Among 12 crystals of space group Pm that contain phosphorus, one with a maximum zone-centre phonon frequency without LO shift of 383.94 cm⁻¹, within 20.00 cm⁻¹, was sought. The maximum zone-centre phonon frequency without LO shift was calculated for one candidate at a time with UPET 0.3.1 at the PET-OMat-S level. Values of volume per atom from earlier calculations are collected below for all candidates.

| candidate | volume per atom (Å³) |
|---|---|
| AlGa2In3P6 | 23.51 |
| Al6As5P | 23.07 |
| AlGa2AuP4 | 21.10 |
| FeNiP | 11.03 |
| AlGa5As5P | 23.25 |
| B4Sb2AsP | 15.42 |
| Ga4Sb2AsP | 26.14 |
| Al2Ga4P3N3 | 15.66 |
| MnNiB2P2 | 10.69 |
| In4Sb2AsP | 32.26 |
| Al3BP2N2 | 13.28 |
| Al4Sb2AsP | 25.85 |

Among crystals of space group Pm that contain phosphorus, a larger volume per atom has mostly been found together with a lower maximum zone-centre phonon frequency without LO shift in earlier results. The choice of the next candidate is guided by this.

The first candidate was Al2Ga4P3N3, for which a maximum zone-centre phonon frequency without LO shift of 659.87 cm⁻¹ was obtained.

The value exceeds the target. Accordingly, Ga4Sb2AsP, whose volume per atom is larger at 26.14 Å³, was calculated next and yielded 314.16 cm⁻¹.

Drawing a straight line through the previous two results pointed to a volume per atom of about 24.02 Å³. Among those left, AlGa2In3P6 (23.51 Å³) was closest. Its result was 421.19 cm⁻¹.

A result above the target was obtained, so Al4Sb2AsP was selected, having a larger volume per atom of 25.85 Å³. The calculation gave 388.94 cm⁻¹.

This crystal meets the tolerance and is recorded as the result of the search, which required four runs.